**The magnetocrystalline anisotropy energy of MnAlCo2 (Heusler) as a function of biaxial strain in the (001) plane**

The question taken up next concerns MnAlCo2 (Heusler): which biaxial strain in the (001) plane gives it a magnetocrystalline anisotropy energy of 0.0352 meV/atom, to within 0.0030 meV/atom? It is settled by calculations with LDA in GPAW. For the structures themselves, a prior relaxation with PBEsol was used. Calculations are available at -1.5, -0.75, 0, +0.75 and +1.5 % and at no other settings.

We begin at 0 %, where the calculation yields 0.0000 meV/atom. Too low as it stands, the result leaves open which direction to take, so a second calculation follows at +1.5 %. It yields −0.0334 meV/atom. According to a straight line through the two most recent results, the target lies at about −1.58 %. Since the nearest setting available is −1.5 %, the next run is made there and gives 0.0341 meV/atom. With this result inside the tolerance, the search stops here, having taken three runs.